We look for the biaxial strain in the (001) plane that brings the density of Sr2Ti2Sb2OF2 (I4/mmm) to 5.38 g/cm³, with a tolerance of 0.01 g/cm³, using PBEsol calculations in SIESTA 5.4.2. Calculations are possible at 0, +0.75, +1.5 and +2.25 %, but not at any setting in between.

The first run, at 0 %, gives 5.44 g/cm³. Our value is too high. It is known that stretching a crystal usually lowers its density, so the search continues with +0.75 %. This gives 5.40 g/cm³. Not far enough yet, so the next run goes further, to +1.5 %. The result is 5.37 g/cm³. This is within the tolerance, so the search stops here. By interpolation between the runs, the setting for exactly 5.38 g/cm³ is about +1.250 %.